Which of these 15 films that contain zinc has an ionisation energy of 8.1 eV, to within 0.1 eV? To find out, we calculate the ionisation energy for one candidate at a time, using PBEsol in GPAW. Before these calculations, the crystal structures had been relaxed with PBE. Before we begin, it helps to look at the band gap of each candidate. The values come from earlier calculations and are shown below.

| candidate | crystal structure | film | band gap (eV) |
|---|---|---|---|
| Na2ZnSnSb2(100) | – | 9 Å, Sn at the surface | 0.2 |
| ZnTe(110) | zinc blende | 17.5 Å | 1.4 |
| HgZnTe2(11-20) | P3m1 | 4.5 Å | 2.0 |
| ZnCdHgTe3(010) | – | 9 Å, Te at the surface | 1.1 |
| ZnGeN2(010) | Pna2_1 | 9.7 Å | 1.5 |
| SrZnCdP2(0001) | – | 15 Å, Zn at the surface | 0.4 |
| Zn2Cd2Hg2Te3S3(010) | – | 9 Å, S at the surface | 0.7 |
| MgZn2SeS2(11-20) | P3m1 | 7.9 Å | 2.4 |
| ZnO(10-10) | wurtzite | 5.7 Å | 1.3 |
| Zn3Be3Se2S4(010) | Cm | 16.8 Å | 2.8 |
| Zn2Cd2Hg2Te3Se3(010) | – | 9 Å, Se at the surface | 0.8 |
| ZnCdHgSe3(11-20) | P3m1 | 6.4 Å | 1.3 |
| Zn3TeSeS(11-20) | P3m1 | 4.1 Å | 2.7 |
| ZnCdSeS(11-20) | P3m1 | 8.2 Å | 1.7 |
| ZnSO4(100) | I-4 | 10.0 Å | 4.3 |

When we choose among the candidates, a pattern from earlier results helps. In films that contain zinc, those with a larger band gap mostly also have a higher ionisation energy.

We begin the search with ZnO(10-10). The result is 5.9 eV.

Too low, so next comes ZnSO4(100) with a larger band gap of 4.3 eV, giving 8.1 eV.

We can stop here: this crystal meets the target of 8.1 eV.